For Nb5CN4 (R-3m), the question was which pressure would bring the lattice parameter c to 38.2418 Å, within 0.0100 Å. Runs with r2SCAN in VASP were made to settle it. Calculations were limited to the settings 0, 1.5, 3 and 6 GPa.

At 1.5 GPa, the first calculation gave 38.2957 Å. Given a value that was too high, and given that pressure usually shortens the lattice parameters, the search moved to 3 GPa. The calculation returned 38.2387 Å. With the result inside the tolerance around the target of 38.2418 Å, the search finished after two runs.